I want to find, among 10 crystals that contain manganese, one with a volume per atom of 25.28 Å³, within 0.60 Å³. I compute the candidates one after another with PBE in GPAW 26.7.0.

The mean atomic mass is already known for each candidate:

| candidate | structure | mean atomic mass (u) |
|---|---|---|
| MnGaNi2 | I4/mmm | 60.5 |
| Mn3CoTe4 | P-3m1 | 91.8 |
| LuMn6Ge2Sn4 | P6/mmm | 86.5 |
| MnBC | P-6m2 | 25.9 |
| Mn5CdSe6 | C2/m | 71.7 |
| MnCdTe2 | P4/mmm | 105.6 |
| MnCoSe | half-Heusler | 64.3 |
| NaMnBi | P4/nmm | 95.6 |
| MnCo | CsCl type | 56.9 |
| ZrNbMn | Imma | 79.7 |

Guide for the search: among crystals that contain manganese, earlier results show that a higher mean atomic mass mostly comes with a larger volume per atom.

For the first candidate, MnCoSe, the result is 14.86 Å³.

The value is below the target. I move to MnCdTe2, whose mean atomic mass is higher (105.6 u), and obtain 26.55 Å³.

From a straight line through the previous two points, I expect the target at a mean atomic mass of roughly 101.1 u. I calculate NaMnBi (95.6 u), the nearest one left, and obtain 25.68 Å³.

With this crystal the target is met, and I end the search after three runs.